We look for the volume per atom that brings the pressure of ReP (rock salt) to 1.4 GPa, within 0.6 GPa, using r2SCAN calculations in the unnamed code. Each candidate setting must come from this list: 14.046, 14.339, 14.535, 14.632, 14.829, 14.85 and 15.217 Å³.

The search opens at 14.829 Å³ with a result of −3.0 GPa. The current value is too low. It is known that a smaller volume means a higher pressure, so the search shifts to 14.535 Å³ and finds 1.5 GPa. This one is within the tolerance, and the search finishes.